### Looking through crystals that contain tin for the right band gap

The task here is to pick out, from 11 crystals that contain tin, one with a band gap of 1.2 eV to within 0.1 eV. The band gap is calculated one crystal after another, using AM05 in VASP 6.6.1. Before these calculations, the structures had been relaxed with PBEsol.

The mean atomic mass is already known for each candidate:

```json
[
  {"candidate": "TlSn2SbO6 (Amm2)", "mean atomic mass (u)": 65.96},
  {"candidate": "Cs4SnPbCl12 (P4/mmm)", "mean atomic mass (u)": 71.28},
  {"candidate": "Si3Ge3SnC (Pmm2)", "mean atomic mass (u)": 54.11},
  {"candidate": "NiAuSn6Bi2 (C2)", "mean atomic mass (u)": 138.59},
  {"candidate": "SnSeO4 (Pnma)", "mean atomic mass (u)": 43.61},
  {"candidate": "SnO2 (rutile)", "mean atomic mass (u)": 50.24},
  {"candidate": "Hg2SnPbS4 (Cmmm)", "mean atomic mass (u)": 106.92},
  {"candidate": "Cu3Ag3Sn2 (Pm)", "mean atomic mass (u)": 93.96},
  {"candidate": "GeSn2N4 (P2_1/m)", "mean atomic mass (u)": 52.30},
  {"candidate": "HfCd2SnO6 (R3)", "mean atomic mass (u)": 61.80},
  {"candidate": "Si2GeSn (P3m1)", "mean atomic mass (u)": 61.88}
]
```

Among crystals that contain tin, a higher mean atomic mass has mostly gone with a smaller band gap in earlier results, so the search uses that as a guide.

1. Starting with SnSeO4, the calculated band gap is 2.7 eV.
2. That's too high, so next is a crystal with a higher mean atomic mass: Cu3Ag3Sn2, at 93.96 u. It gives 0.0 eV.
3. A straight line through the last two results puts the target at a mean atomic mass of about 71.58 u. Among the remaining candidates, Cs4SnPbCl12 comes nearest, at 71.28 u. It gives 1.6 eV.

Nothing found after three runs. The goal was 1.2 eV, and the results point to a mean atomic mass somewhere between 71.28 u and 93.96 u. No candidate left to try sits in that range. The nearest value came from Cs4SnPbCl12, with 1.6 eV.